This part of the report searches for the biaxial strain in the (110) plane that gives B2PN (I-42d) a density of 3.23 g/cm³, within 0.01 g/cm³, based on calculations with PBEsol in Quantum ESPRESSO 7.5. Only the settings 0, +0.5, +1 and +1.5 % were available for the runs.

I started with a run at 0 %, which gives 3.25 g/cm³.

Physics gives a clear hint here: stretching a crystal usually lowers its density. With the value too high, the next setting to try was +1 %, and it produced 3.20 g/cm³.

A linear estimate from the last two runs puts the target near +0.40 %, so I chose the nearest available setting, +0.5 %, where the result is 3.23 g/cm³.

This value is sufficiently close to the target, and so no further runs were needed.